We want to know the share of Rh replaced by Sb for which the volume per atom of Rh3Se8 (R-3) comes to 18.9 Å³ within 0.3 Å³. Calculations with PET-OMAD-S, carried out in UPET 0.3.1, will tell us. You are limited to the settings 0, 33.3, 66.7 and 100 %, and no runs can be made at values in between.

Our first run is at 33.3 %, and it comes out at 21.0 Å³. The value lies above the target. Since one run does not show the direction, we try 66.7 % next, which gives 23.1 Å³. That moved us away from the target, so the next run is on the other side, at 0 %. It gives 19.0 Å³. Since the value now falls within the tolerance, no further runs are needed, and the search finishes after three runs.

For reference, all of these runs are collected in the following table in the order they were made.

| share replaced (%) | volume per atom (Å³) |
|---|---|
| 33.3 | 21.0 |
| 66.7 | 23.1 |
| 0 | 19.0 |